Which of 10 films with (11-20) faces has an electron affinity of 1.49 eV within 0.10 eV? The electron affinity is calculated with r2SCAN in GPAW, one candidate at a time. Earlier calculations give the following values of band gap for the candidates.

| candidate | crystal structure | film | band gap (eV) |
|---|---|---|---|
| Cd2PCl(11-20) | P3m1 | 6.4 Å | 1.451 |
| PdAs2O6(11-20) | P-31m | 4.9 Å | 2.003 |
| CsLuS2(11-20) | R-3m | 8.1 Å | 2.881 |
| CdHgTeS(11-20) | R3m | 6.7 Å | 1.552 |
| ZnGeN2(11-20) | R3m | 6.4 Å | 0.963 |
| Li2HCl(11-20) | R-3m | 8.3 Å | 4.129 |
| Al2PN(11-20) | P3m1 | 8.6 Å | 1.554 |
| CaCuSb(11-20) | P6_3/mmc | 8.8 Å | 1.015 |
| NaBeAs(11-20) | P6_3/mmc | 9.6 Å | 1.944 |
| In2AsP(11-20) | R3m | 6.3 Å | 0.817 |

For films with (11-20) faces, earlier results indicate that the electron affinity is mostly smaller where the band gap is larger. This guides the choice. The search begins with NaBeAs(11-20), with an electron affinity of 2.82 eV. Too high. The next candidate has a larger band gap: CsLuS2(11-20), at 2.881 eV, gives 1.53 eV. This crystal matches the target of 1.49 eV within tolerance and is the one sought, found after two runs.